Searching films with (001) faces for a wanted electron affinity

Among 11 films with (001) faces, we looked for one with an electron affinity of 4.87 eV, within 0.20 eV. The electron affinity was calculated with PBEsol in SIESTA 5.4.2, candidate by candidate. Earlier work had computed the mean nearest-neighbour distance for all candidates. The values follow.

```
candidate,crystal structure,film,mean nearest-neighbour distance (Å)
LiGaO2(001),I4_1/amd,4.3 Å,2.01
BaSe(001),rock salt,6.6 Å,3.17
BaLaHfBiO6(001),–,"9 Å, Bi at the surface",2.17
SnO2(001),rutile,6.4 Å,2.02
ScN(001),rock salt,6.8 Å,2.18
LaNbO4(001),I4_1/a,11.7 Å,1.96
ZnO(001),rock salt,10.7 Å,2.12
NaIO4(001),I4_1/a,5.9 Å,1.93
Ta2O5(001),C2/c,5.4 Å,1.83
NaF(001),rock salt,13.9 Å,2.32
NaCl(001),rock salt,8.4 Å,2.78
```

The choice followed earlier results for films with (001) faces. In these, the electron affinity was mostly smaller where the mean nearest-neighbour distance was larger.

A first calculation on NaF(001) gave an electron affinity of 0.61 eV.

This was too low. We picked Ta2O5(001), with a smaller mean nearest-neighbour distance of 1.83 Å. The result was 4.75 eV.

This crystal met the target of 4.87 eV. The search ended.